The target is a lattice parameter a of 8.34 Å for GeSeS (Cc), to within 0.01 Å. Runs with PBE in GPAW 26.7.0 at different values of the share of Ge replaced by Ga are used to locate it. We were able to run the calculations at 0, 8.33, 12.5 and 25 %, and at no other settings.

At 0 %, the starting point, the result is 8.36 Å. Since the value from the first run is too high and that run already used the end of the range, every remaining candidate lies on one side. The next candidate, 12.5 %, gives 8.23 Å. The values at 0 % and 12.5 % lie on opposite sides of the target, so 8.33 % is chosen next. The result is 8.30 Å. Since the settings 0 % and 8.33 % are neighbours and their results bracket the target of 8.34 Å without either falling within the tolerance, no available setting satisfies the requirement. The closest is 0 %, which gives 8.36 Å. A straight-line estimate puts the target at about 2.8 %.

The complete set of runs, in order of execution, is given in the table that follows.

```json
[
  {"share replaced (%)": 0, "a (Å)": 8.36},
  {"share replaced (%)": 12.5, "a (Å)": 8.23},
  {"share replaced (%)": 8.33, "a (Å)": 8.30}
]
```